## Finding the share of Zn replaced by Hg that gives ZnTe (zinc blende) a desired Poisson's ratio

For ZnTe (zinc blende), the share of Zn replaced by Hg is sought at which its Poisson's ratio comes to 0.3416, within 0.0030, by means of PBEsol calculations performed with VASP. Calculations are available only at 0, 25, 50, 75 and 100 %, so the answer can be given only in terms of these settings.

The search begins at 50 %, where the calculation yields 0.3267. The result falls short of the target, and because one run gives no indication of direction, a second run at 100 % is needed. It returns 0.3480. From a straight line through the last two results, the target should be reached at about 85 %, and the run at the nearest available setting, 75 %, yields 0.3396. Since this agrees with the target of 0.3416 within the tolerance, no further runs are needed.